# Finding the biaxial strain in the (110) plane that gives TiO2 (rutile) the wanted minimum direct gap

The goal is a minimum direct gap of 1.82 eV for TiO2 (rutile), within 0.01 eV. We vary the biaxial strain in the (110) plane and calculate each setting with PBE in Quantum ESPRESSO 7.5. Only -1.2, 0, +1.2 and +2.4 % are available as settings for the runs.

At 0 %, the first calculation yields 1.85 eV. The value is too high. With only one run we cannot tell the direction, so a second run at -1.2 % follows and gives 1.89 eV.

A straight line through the last two points meets the target at roughly +0.9 %. At +1.2 %, the nearest setting, we get 1.82 eV. With this result inside the tolerance, the search is complete.

The table gives the full list of runs in the order in which they were made.

| strain (%) | minimum direct gap (eV) |
|---|---|
| 0 | 1.85 |
| -1.2 | 1.89 |
| 1.2 | 1.82 |